We sought the pressure at which the maximum zone-centre phonon frequency without LO shift of CuScO2 (R-3m) reaches 719.95 cm⁻¹, within 2.00 cm⁻¹, using PBEsol calculations in VASP. Only the settings 0, 2.5, 5 and 7.5 GPa are accessible in the present set of runs.

A first calculation at 7.5 GPa results in 730.98 cm⁻¹. 5 GPa was tried next, because the first run, made at the end of the range of settings, gave a value that was too high and left candidates on one side only. It gave 719.21 cm⁻¹. No further settings were tried, as this value falls within the tolerance. The search thus required two runs.